To find at which strain along [001] under uniaxial stress the Fermi velocity of AlRu (CsCl type) comes to 5.778 ×10⁵ m/s, within 0.010 ×10⁵ m/s, we ran calculations with PBEsol in Quantum ESPRESSO. Calculations can be run only at the following settings: -4.5, -3, -1.5 and 0 %.

At 0 %, the first calculation gives 5.681 ×10⁵ m/s. The starting setting sat at the edge of what is available, and the value it produced is too low. That leaves only settings on one side. Running -3 % next gives 5.779 ×10⁵ m/s. This meets the tolerance, and no further runs are needed.